## The pressure at which BaNaAgSnSe4 (C2) attains a prescribed volume per atom

The volume per atom of BaNaAgSnSe4 (C2) is to be brought to 29.02 Å³, within 0.20 Å³, by choosing the pressure. Calculations use PBE in the unnamed code. Only the settings 0, 1, 2 and 4 GPa are available for calculation.

Starting at 0 GPa, the result is 29.93 Å³.
The last result was too high. The relevant physical fact is that pressure lowers the volume per atom. Accordingly, 2 GPa was chosen next. This run gave 28.15 Å³.
The last two runs, joined by a straight line, point to about 1.0 GPa. The closest available setting, 1 GPa, gives 28.97 Å³.
The deviation from 29.02 Å³ is within the tolerance. In total, the search took three runs.